The goal is a volume per atom of 12.42 Å³ for CaH2 (fluorite), within 0.07 Å³, by adjusting the pressure. The runs below were done with vdW-DF-C09 in SIESTA. Runs can be set up at 0, 1.5, 3 and 4.5 GPa, but not at any setting other than these.

I started at 0 GPa, which gives 12.97 Å³. So far the result is too high, and because pressure lowers the volume per atom, the search moves to 3 GPa. That run gives 12.20 Å³.

From a straight line through the two most recent results, the target should be at about 2.1 GPa. The run at 1.5 GPa, as close as possible to that, gives 12.55 Å³. The search ends without a match. Settings 1.5 GPa and 3 GPa are neighbours, and their results bracket 12.42 Å³, yet both fall outside the tolerance. Of the two, 1.5 GPa comes closest at 12.55 Å³. Interpolating linearly between them puts the target at roughly 2.1 GPa.